The aim is to find the biaxial strain in the (010) plane at which the maximum zone-centre phonon frequency without LO shift of TiW (Cmmm) reaches 216.49 cm⁻¹, within 1.00 cm⁻¹. Calculations with PBE in the unnamed plane-wave code answer this. Runs were possible only at the settings 0, +1, +2 and +3 %.

The starting point is 0 %. It gives 230.10 cm⁻¹.

Since the first setting lies at one end of the range, a result that is too high leaves only one side open. The search moves to +2 %. This run gives 216.95 cm⁻¹.

The result falls within the tolerance. In total, the search took two runs.